For Ga3InSeS3 (P3m1) I look for the biaxial strain in the (0001) plane that brings the mean nearest-neighbour distance to 2.4793 Å within 0.0010 Å. The runs are optB88-vdW calculations done in SIESTA 5.4.2. The available settings are limited to -0.8, 0, +0.8 and +1.6 %. No other settings can be run.

At 0 % the result is 2.4708 Å.

Because stretching a crystal usually moves its atoms apart, a value that is too low tells me which side to search. I choose +1.6 % and obtain 2.4885 Å.

The linear estimate through the last two points is +0.77 %. Taking the nearest available setting, +0.8 %, I obtain 2.4795 Å.

This meets the target of 2.4793 Å within the tolerance, so no further run is needed.